The task is to tune the pressure for HfAg2MoF12 (Cmmm) until its lattice parameter a is 6.99 Å, give or take 0.01 Å. Each run is a rev-vdW-DF2 calculation in CP2K. Runs are possible only at 0, 1.5, 3 and 6 GPa.

First run: 0 GPa. Result: 7.23 Å. So far the value is too high. Physics helps here: pressure usually shortens the lattice parameters. The next run therefore uses 1.5 GPa and gives 7.17 Å. A straight line through the last two runs reaches the target at about 6.0 GPa. The nearest available setting is 6 GPa. It gives 6.99 Å. The result lies within the tolerance, so the search is over.